A screen of crystals of space group Fd-3m for a given minimum direct gap

The question here is which of the 8 crystals of space group Fd-3m comes to a minimum direct gap of 0.4 eV, to within 0.1 eV. Calculations are done one candidate at a time, with PBE in PySCF 2.15.1. All structures were relaxed with PBEsol in an earlier step, and were not relaxed again for these calculations.

The table below gives the known mean atomic mass for every candidate.

```json
[
  {"candidate": "Sn3N4", "mean atomic mass (u)": 58.9},
  {"candidate": "Hf3N4", "mean atomic mass (u)": 84.5},
  {"candidate": "Zr3N4", "mean atomic mass (u)": 47.1},
  {"candidate": "Ge3N4", "mean atomic mass (u)": 39.1},
  {"candidate": "SnS2", "mean atomic mass (u)": 60.9},
  {"candidate": "Si3N4", "mean atomic mass (u)": 20.0},
  {"candidate": "CsAlSe2", "mean atomic mass (u)": 79.5},
  {"candidate": "CsAlO2", "mean atomic mass (u)": 48.0}
]
```

For crystals of space group Fd-3m, earlier results link a higher mean atomic mass to a smaller minimum direct gap in most cases, so candidates were chosen with this in mind. The first candidate is SnS2, with a minimum direct gap of 1.3 eV. As the result exceeds the target, the next candidate has a higher mean atomic mass. CsAlSe2 (79.5 u) yields 0.4 eV. That matches 0.4 eV closely enough, so the search stops after two runs.